## A target longitudinal speed of sound among crystals that contain aluminium

Which of 9 crystals that contain aluminium has a longitudinal speed of sound of 4.9 km/s, within 0.1 km/s? To find out, we calculate the longitudinal speed of sound with SevenNet-l3i5 in SevenNet, one candidate at a time.

We begin with what earlier calculations tell us: the volume per atom of every candidate, shown in the table below.

| candidate | volume per atom (Å³) |
|---|---|
| Nb3AlGa2N8 (Pm) | 14.15 |
| Sc2AlGaInN5 (C2/m) | 10.91 |
| AlIn5Sb2As4 (C222) | 30.68 |
| Hf3Nb3Al6C10 (P-3m1) | 11.65 |
| ScAl5N6 (R3) | 11.19 |
| LuAlGa2O6 (Cm) | 11.79 |
| Ca2NbAlO6 (Fm-3m) | 11.69 |
| AlIrO4 (I4_1md) | 10.11 |
| LaYAl6 (P-6m2) | 21.05 |

Earlier results for crystals that contain aluminium show that those with a larger volume per atom mostly have a lower longitudinal speed of sound. We used this to guide our choice of candidates. We start with AlIn5Sb2As4. Its longitudinal speed of sound is 3.7 km/s. That is too low. The next candidate should have a smaller volume per atom, so we choose Nb3AlGa2N8, with 14.15 Å³, and obtain 5.3 km/s. That lies above the target, so we move to LaYAl6, which has a larger volume per atom of 21.05 Å³. The calculation gives 4.9 km/s. With this result the crystal meets the requirement, and the search stops.